The question here is at which share of Cu replaced by Pd the mean nearest-neighbour distance of CoNiCu2 (Pmm2) reaches 2.516 Å, to within 0.003 Å. We answer it with EAM calculations in LAMMPS. The runs are restricted to 0, 25, 50, 75 and 100 %. No other settings can be used.

A first calculation at 0 % yields 2.502 Å.

The first setting tried sits at the edge of the range, and the result was too low. Only settings on one side are left to try. 50 % comes next and yields 2.542 Å.

From a straight line through the last two runs, the target should lie near 18 %. A run at 25 %, the nearest setting on offer, gives 2.517 Å.

With 2.517 Å at 25 %, the target of 2.516 Å is met, after three runs in total.